Which of the films that contain fluorine has the wanted electron affinity

Out of 10 films that contain fluorine, I wanted one whose electron affinity came to 3.121 eV within 0.200 eV. I ran LDA calculations in VASP, one candidate after another.

Earlier calculations had given the band gap for every candidate, listed below.

| candidate | crystal structure | film | band gap (eV) |
|---|---|---|---|
| ZnHgF4(100) | Cmmm | 3.5 Å | 0.70 |
| LiF(001) | rock salt | 9.8 Å | 7.15 |
| MgF2(001) | rutile | 4.5 Å | 5.66 |
| ZnCdPF(11-20) | P-6m2 | 6.1 Å | 0.97 |
| CdF2(110) | fluorite | 5.6 Å | 2.80 |
| Zn3Hg3H2F10(100) | – | 10 Å, H at the surface | 0.30 |
| Sr2CaF6(11-20) | P-3m1 | 5.9 Å | 5.50 |
| Cs2NaScF6(110) | Fm-3m | 6.1 Å | 5.96 |
| PbClF(100) | P4/nmm | 10.0 Å | 3.32 |
| RbF(001) | rock salt | 8.2 Å | 5.13 |

Among films that contain fluorine, earlier results showed band gap and electron affinity mostly moving in opposite directions: a larger band gap usually meant a smaller electron affinity. This guided the choice. My first pick was MgF2(001), with a result of 2.105 eV. The result fell short, so the next pick was RbF(001), which has a smaller band gap (5.13 eV). That gave 0.964 eV. The step to RbF(001) led away from the target, against expectation, so the band gap did not tell the whole story. The search continued. Since the value was too low, I went for PbClF(100), with a smaller band gap of 3.32 eV. It came out at 3.160 eV. With this crystal inside the tolerance, the search was complete after three runs.